### Films that contain scandium screened for ionisation energy

The task is to find, among 12 films that contain scandium, one with an ionisation energy of 4.089 eV, within 0.060 eV. Candidates are calculated one by one with PBEsol in SIESTA.

The band gap of every candidate has been calculated before. These values appear in the table.

| candidate | crystal structure | film | band gap (eV) |
|---|---|---|---|
| ScAlN2(110) | P4/mmm | 17.2 Å | 0.98 |
| Sc3AlInN5(010) | Cm | 8.9 Å | 1.48 |
| ScN(110) | rock salt | 9.6 Å | 0.32 |
| Sc3GaIn2N6(010) | C2/m | 9.6 Å | 0.69 |
| YScInN3(010) | Imm2 | 9.4 Å | 1.17 |
| NaScTeS(11-20) | R3m | 6.0 Å | 0.91 |
| BaLaScHfO6(001) | – | 9 Å, Sc at the surface | 3.64 |
| Y2Sc3N5(010) | Immm | 4.7 Å | 0.38 |
| ScIn3N4(10-10) | – | 12 Å, Sc at the surface | 0.85 |
| Sc3AlN4(010) | C2/m | 4.6 Å | 0.30 |
| Sc4InN5(110) | I4/mmm | 9.0 Å | 0.79 |
| ScAlInN3(11-20) | P3m1 | 6.2 Å | 0.35 |

We rely on a trend seen in films that contain scandium. There, the ionisation energy is mostly higher when the band gap is larger. The trend applies only to films that contain scandium.

We start with Y2Sc3N5(010), which gives 2.898 eV. This is too low. The next candidate should have a larger band gap. Sc3AlInN5(010), at 1.48 eV, gives 3.996 eV. The result is below the target, so we pick a crystal with a larger band gap. This is BaLaScHfO6(001), with 3.64 eV. It yields 5.621 eV. The range from 1.48 eV to 3.64 eV is where the wanted band gap should lie. That range follows from the results so far and the rule that guided the search. It contains no untried candidate. The closest result was 3.996 eV, for Sc3AlInN5(010). The search ends here without a match.